Using r2SCAN+rVV10 in VASP, the biaxial strain in the (0001) plane is varied until the volume per atom of ReWSe2S2 (P-6m2) lies within 0.02 Å³ of 19.28 Å³. Only the settings 0, +0.75, +1.5 and +2.25 % were available for the runs.

The first run, at 0 %, gives 18.97 Å³.
The value so far is too low. Since stretching a crystal usually gives it more volume, the next setting is +0.75 %, which gives 19.13 Å³.
Drawing a straight line through the last two results puts the target at about +1.45 %. Of the available settings, +1.5 % is nearest, and it gives 19.27 Å³.
This is within the tolerance, and the search ends after three runs.